Setting the volume per atom of YInN2 (P-3m1) by varying the pressure

At which pressure does the volume per atom of YInN2 (P-3m1) reach 13.70 Å³, within 0.03 Å³? Calculations with PET-OMat-S in UPET 0.3.1 answer this. Runs can only be done at 0, 2, 4, 6 and 8 GPa. Nothing in between is available.

The search begins at 0 GPa, with a result of 13.89 Å³. So far the result is too high. It is known that pressure lowers the volume per atom. This points to 4 GPa as the next setting, and it gives 13.55 Å³. A straight line through the last two runs reaches the target at about 2.2 GPa. The nearest available setting is 2 GPa, which gives 13.72 Å³. This meets the tolerance, which ends the search after three runs.

Each run described in this section is given in the table, ordered by when it was made.

| pressure (GPa) | volume per atom (Å³) |
|---|---|
| 0 | 13.89 |
| 4 | 13.55 |
| 2 | 13.72 |